### Effect of strain along [111] under uniaxial stress on the maximum zone-centre phonon frequency without LO shift of LaAlO3 (cubic perovskite)

To find the strain along [111] under uniaxial stress that gives LaAlO3 (cubic perovskite) a maximum zone-centre phonon frequency without LO shift of 728.5 cm⁻¹ (within 2.0 cm⁻¹), we ran a series of PBEsol calculations in GPAW. Keep in mind that the calculations are available at -4.5, -3, -1.5 and 0 % and at no other settings.

A first calculation at -3 % returns 714.2 cm⁻¹.

This falls short of the target, but the direction of change is not yet known. A run at 0 % gives 683.0 cm⁻¹.

A linear estimate from the last two runs puts the target near -4.4 %. We run at -4.5 %, the closest available setting, and get 728.9 cm⁻¹.

That meets the target within the tolerance, which ends the search after three runs.